Which of the crystals that contain hafnium has the wanted band gap

Among 14 crystals that contain hafnium, we look for a band gap of 2.63 eV, within 0.20 eV. Calculations with LDA in ABINIT test the candidates one after another. Before these calculations, the crystal structures had been relaxed with another method, PBE. Each candidate comes with a known mean atomic mass:

```
candidate	structure	mean atomic mass (u)
ZrHfO4	P2_1/m	56
HfTaSi2Ge2	C2	93
ZrHf2TiO8	I-42m	52
HfN	WC type	96
ZrHfGe2O8	I-4	45
ZrHfPb2O6	P4mm	78
HfSnO4	P2_1/m	60
HfO2	fluorite	70
Zr3HfO8	P-42m	48
ZrHfTi2O8	I-4	41
HfNbN2	P-6m2	75
BaSrHf2O6	P4/mmm	68
ZrHfTiGeO8	I-4	43
ZrHfSn2O8	P222	53
```

For crystals that contain hafnium, earlier results help. When the mean atomic mass is higher, the band gap is mostly smaller. The choice follows this trend.

We start with ZrHfO4. The result is 4.15 eV. That is too high. So a crystal with a higher mean atomic mass comes next: HfNbN2, whose mean atomic mass is 75 u. It gives 0.00 eV. A straight line through the last two results puts the target at a mean atomic mass of about 63 u. Of those left, HfSnO4 comes nearest, at 60 u. It gives 2.43 eV. The result matches 2.63 eV within the tolerance. The search among the crystals stops here.